I need the share of Al replaced by Ga at which AlAgSe2 (P-4m2) has a density of 5.281 g/cm³, with a tolerance of 0.030 g/cm³. To find it I ran PBEsol calculations in the unnamed code at several settings. I can run the calculation at 0, 33.3, 66.7 and 100 % and at no other setting.

A first calculation at 100 % yields 5.732 g/cm³. The first run was at the end of the setting range, and its value was too high. With only one direction left, I moved to 33.3 %, which gave 5.282 g/cm³. This is close enough to the target of 5.281 g/cm³, and the search ends after two runs.